The question for W3MoS8 (P-6m2) is at which biaxial strain in the (0001) plane its band gap reaches 0.189 eV, within 0.040 eV. We answer it with r2SCAN+rVV10 calculations in VASP 6.6.1. Before these calculations, the structures had already been relaxed with PBE+D3(BJ). The calculations can be done at 0, +1.5, +3 and +4.5 % and at no other settings.

The search begins at +3 %, with a result of 0.420 eV.

That is too high, and one run does not tell us which way to go, so we made a second run at 0 %. It gives 0.908 eV.

The last two runs define a straight line that crosses the target at about +4.4 %. At +4.5 %, the closest setting we can use, the result is 0.183 eV.

This lies close enough to the target value of 0.189 eV, so no further runs are needed.